To find the biaxial strain in the (0001) plane that gives TiBr3 (P6_3/mcm) a density of 4.14 g/cm³ (within 0.02 g/cm³), I ran VASP with PBE+D3(BJ) at several settings. We can only run it at 0, +1.2, +2.4 and +3.6 %.

The first run, at +2.4 %, gave 4.17 g/cm³.

So far the value is too high. Since stretching a crystal usually lowers its density, the next setting should be +3.6 %. It gives 4.08 g/cm³.

The search ends without a match. The target of 4.14 g/cm³ lies between the results for +2.4 % and +3.6 %, which are neighbouring settings. Both miss the tolerance. +2.4 % comes closest, with 4.17 g/cm³. A line between the two points gives about +2.8 %.